The question is which pressure brings the lattice parameter a of CdH6C2 (P2_1/c) to 6.766 Å, within 0.040 Å. Calculations with HSE06+D3(BJ) in the unnamed plane-wave code answer it. Runs are available only at 0, 2, 4 and 6 GPa.

First run, at 4 GPa: 6.525 Å.
Current result: too low. Because pressure usually shortens the lattice parameters, the search moves to 2 GPa. Result: 6.755 Å.
The target is 6.766 Å, and this result is within tolerance. The search ends after two runs.